Search among films with (010) faces for a target electron affinity

This section records a search among 10 films with (010) faces for one with an electron affinity of 4.04 eV, within 0.05 eV. Each candidate was calculated in turn with PBEsol in GPAW. Earlier calculations give the band gap of all candidates, as listed below.

```json
[
  {"candidate": "Cd3HgTe4(010)", "crystal structure": "Cm", "film": "4.6 Å", "band gap (eV)": 2.065},
  {"candidate": "InCdAgSe3(010)", "crystal structure": "Cm", "film": "4.3 Å", "band gap (eV)": 1.362},
  {"candidate": "Cd2BiAs(010)", "crystal structure": "–", "film": "8 Å, Bi at the surface", "band gap (eV)": 0.271},
  {"candidate": "ZrHfO4(010)", "crystal structure": "Pc", "film": "5.0 Å", "band gap (eV)": 3.411},
  {"candidate": "Al3InBi3As(010)", "crystal structure": "Cm", "film": "11.1 Å", "band gap (eV)": 0.342},
  {"candidate": "Ge2TeS(010)", "crystal structure": "Cm", "film": "9.9 Å", "band gap (eV)": 0.539},
  {"candidate": "K3Na2Cl5(010)", "crystal structure": "Immm", "film": "9.1 Å", "band gap (eV)": 4.968},
  {"candidate": "LiAuTe4(010)", "crystal structure": "P2/c", "film": "13.1 Å", "band gap (eV)": 0.482},
  {"candidate": "SiO2(010)", "crystal structure": "Cc", "film": "4.4 Å", "band gap (eV)": 5.449},
  {"candidate": "Ge4Te2SeS(010)", "crystal structure": "Cm", "film": "10.0 Å", "band gap (eV)": 0.590}
]
```

I relied on a trend seen in earlier results for films with (010) faces: where the band gap is larger, the electron affinity mostly falls.

A first run for ZrHfO4(010) gives 3.83 eV.

Since the result is too low, the next candidate has a smaller band gap. I chose Cd3HgTe4(010) (2.065 eV), which gives 3.40 eV.

Against the rule of thumb, Cd3HgTe4(010) took the result further from the target. The band gap alone does not decide the outcome, and the search goes on. Since the result is too low, the next candidate has a smaller band gap. I chose Ge4Te2SeS(010) (0.590 eV), which gives 4.17 eV.

The result lies above the target, so the next candidate was InCdAgSe3(010), with a larger band gap of 1.362 eV. Its result is 4.04 eV.

This crystal is the one I was looking for.